**Finding a crystal with a chosen maximum zone-centre phonon frequency without LO shift among crystals of space group P-43m**

Out of 10 crystals of space group P-43m, the goal is one with a maximum zone-centre phonon frequency without LO shift of 429.25 cm⁻¹, within 10.00 cm⁻¹. Candidates are calculated one after another with PBEsol in VASP 6.6.1.

Here are the candidates with their mean atomic mass, which is known beforehand.

| candidate | mean atomic mass (u) |
|---|---|
| Mg3PbSe4 | 74.5 |
| Zn4Se3S | 66.3 |
| Na3LiCl4 | 27.2 |
| Zr3TiSe8 | 79.4 |
| Al3SbAs4 | 62.8 |
| Mg4TiN4 | 22.3 |
| Sn5C3 | 78.7 |
| InB3P4 | 33.9 |
| GaIn3P4 | 67.3 |
| Zr3HfS8 | 59.1 |

What helps in picking candidates is that, for crystals of space group P-43m, earlier results mostly pair a higher mean atomic mass with a lower maximum zone-centre phonon frequency without LO shift.

The first candidate is GaIn3P4, and its maximum zone-centre phonon frequency without LO shift comes out at 327.27 cm⁻¹. To bring the value up, the next candidate needs a lower mean atomic mass. That is Zr3HfS8, with 59.1 u, which gives 381.29 cm⁻¹. We are below the target, so I chose InB3P4, which has a lower mean atomic mass (33.9 u). The calculation gives 643.81 cm⁻¹. So the search ends without a hit. Going by the results so far and the rule that guided the search, the crystal we want should have a mean atomic mass between 33.9 u and 59.1 u, but none of the candidates left untried falls in that window. The closest we got was Zr3HfS8's, at 381.29 cm⁻¹, after three runs.